**Tuning the density of In3Ag3Sn2 (Pmm2) through the pressure**

The density of In3Ag3Sn2 (Pmm2) should come to 8.35 g/cm³, within 0.03 g/cm³. I searched for the pressure that does this, using r2SCAN in VASP 6.6.1. We can only run it at 0, 1, 2 and 4 GPa.

The starting point was 0 GPa, which gave 8.06 g/cm³. We are too low at this point. It is known that pressure raises the density. That points to 1 GPa, which gives 8.21 g/cm³. A straight line through the last two runs reaches the target at about 1.9 GPa. The nearest available setting is 2 GPa. It gave 8.34 g/cm³. This lies within the tolerance of the target. The search took three runs.